We seek, among 12 crystals of four elements, one with a band gap of 1.15 eV (tolerance 0.07 eV). Candidates are calculated one by one with HSE06@PBE in GPAW. The crystal structures had previously been relaxed with PBEsol. The mean atomic mass, already known for each candidate, is listed below.

| candidate | structure | mean atomic mass (u) |
|---|---|---|
| CsRbCa2Cl6 | P4/mmm | 51.12 |
| BeSiCO | I2_12_12_1 | 16.28 |
| Al3In2Sb2As3 | Cm | 77.89 |
| GaB2PN2 | P3m1 | 25.06 |
| AlGaBP3 | Imm2 | 33.41 |
| Al4Ga4SbAs7 | Pm | 64.56 |
| K2LiInCl6 | P4/mmm | 41.27 |
| Cd2SiGeAs4 | I-4 | 78.15 |
| Al2Ga3AsP4 | Cm | 46.20 |
| BaHg2Si2S7 | Pc | 68.26 |
| CaMg2BiP | P3m1 | 65.73 |
| GaIn2BAs4 | I-4 | 76.23 |

For crystals of four elements, earlier results show the band gap is mostly smaller where the mean atomic mass is higher. That points the way.

The first candidate is CaMg2BiP. Its band gap comes out at 1.26 eV.

Too high, so BaHg2Si2S7 is tried next, with its higher mean atomic mass of 68.26 u. Result: 2.92 eV.

The result for BaHg2Si2S7 moved away from the target, against the rule of thumb, so the mean atomic mass is not all that counts. The search continues. Since the value exceeds the target, we choose a higher mean atomic mass: Cd2SiGeAs4 (78.15 u), which gives 0.86 eV.

A straight line through the last two results puts the target at a mean atomic mass of about 76.76 u. Of those left, GaIn2BAs4 is nearest (76.23 u) and gives 1.14 eV.

This is the crystal we were looking for, so the search ends here.